# Finding the pressure at which Li2CN2 (I4/mmm) reaches a target effective hole mass

Our aim is to find the pressure at which Li2CN2 (I4/mmm) has an effective hole mass of 1.02 mₑ, within 0.01 mₑ. To this end we carry out a series of rSCAN calculations in GPAW 26.7.0. The only settings at which we can run the calculation are 0, 3, 6 and 9 GPa.

At 0 GPa, the first calculation gives a value of 1.14 mₑ. A value that is too high at an end of the range tells us which way to go, since settings exist on one side only. The next step is 6 GPa, and this run gives 1.05 mₑ. The straight line through the two most recent runs crosses the target at about 8.0 GPa. Taking the closest available setting, 9 GPa, we find 1.02 mₑ. The result therefore lies close enough to the target of 1.02 mₑ, and we stop after three runs.